The question here is what biaxial strain in the (100) plane brings the minimum direct gap of Ca2GeO4 (I4/mmm) to 3.56 eV, within 0.02 eV. Runs with WC in FLEUR are used to find it. The calculations use structures that had first been relaxed with HSE06. The data set contains runs for -0.75, 0, +0.75 and +1.5 %, and for no other settings.

The first run, at 0 %, gives 3.80 eV.

Since the value is too high and the direction is not yet known, a second run is made at +0.75 %. The result is 3.67 eV.

Following a straight line through the two most recent runs, the target would be met at roughly +1.38 %. At +1.5 %, the nearest setting, the result is 3.55 eV.

The result is within the tolerance, so the search stops here.